## Tuning the mean nearest-neighbour distance of GaSe (P-6m2) by biaxial strain in the (0001) plane

Runs with PET-OMat-S+D3(BJ) in UPET 0.3.1 are used to find the biaxial strain in the (0001) plane at which GaSe (P-6m2) reaches a mean nearest-neighbour distance of 2.472 Å. A deviation of up to 0.001 Å is accepted. Calculations can be done for 0, +1, +2 and +3 % and for no other setting.

The first run, at 0 %, gives 2.465 Å. So far the result is too low. Since stretching a crystal usually moves its atoms apart, the next run uses +1 %. The result is 2.472 Å. This result meets the target. The search stops after two runs.